Tuning the lattice parameter b of MgFeBr3Cl (single layer) by share of Br replaced by I

The aim is to find the share of Br replaced by I at which MgFeBr3Cl (single layer) has a lattice parameter b of 6.73 Å, within 0.02 Å. Method: PBEsol in VASP. Calculations can be done at 0, 66.7, 83.3 and 100 % and at no other setting.

A run at 66.7 % yields 6.65 Å. Too low. One point gives no direction, so the next run is at 100 %, with 6.82 Å. The last two results, joined by a straight line, hit the target at about 82 %. A run at 83.3 %, the nearest setting, gives 6.74 Å. This meets the target of 6.73 Å within the tolerance, and the search ends after three runs.